The pressure at which the bulk modulus of CdAs2 (I4_122) reaches 59.08 GPa within 1.00 GPa is sought. It is determined by PBEsol calculations with VASP. The settings available for runs are limited to 0, 1.5, 3 and 4.5 GPa.

The first run, at 4.5 GPa, gives 66.09 GPa. A result above the target was obtained at the very first setting, which lay at one end of the range. Only one direction was therefore left open, and 1.5 GPa was run next, giving 52.76 GPa. A straight line through the last two runs reaches the target at about 2.9 GPa. The nearest available setting is 3 GPa, which gives 59.63 GPa. Since the target is reached within the tolerance, the search is complete.